Matching a target density among crystals that contain nickel

The aim is to find, among 15 crystals that contain nickel, a crystal with a density of 14.45 g/cm³ within 0.30 g/cm³. Candidates are calculated one after another with EAM in LAMMPS.

The known values of the mean atomic mass for all candidates are as follows.

```
candidate,mean atomic mass (u)
Ti4CoNiCu2 (P2_1/m),55
Co3NiCu2 (C2/m),60
Fe2CoNi5 (P4/mmm),58
Fe3Ni4Pt (I4/mmm),75
Al4Ni3 (C2/m),41
Ni2Pt (P2/m),104
Co3Ni2Pt (I4_1/amd),82
Fe4NiPd2Pt (C2/m),86
CoNi6Pd (P4/mmm),65
Co2Ni5Pt (I4/mmm),76
CoNiPt (P2/m),104
CoNi2 (CdI2 type),59
CoNiPt2 (P2/m),127
Fe2CoNi2 (I4/mmm),58
FeNi2Pt (Imma),92
```

Earlier results for crystals that contain nickel show that those with a higher mean atomic mass mostly have a higher density. This guides the choice of candidates. The first candidate is Fe2CoNi2, and its density comes out as 8.51 g/cm³. Too low. A higher mean atomic mass should help, so Ni2Pt (104 u) comes next and yields 14.59 g/cm³. This crystal is the one that was looked for, and the search ends here.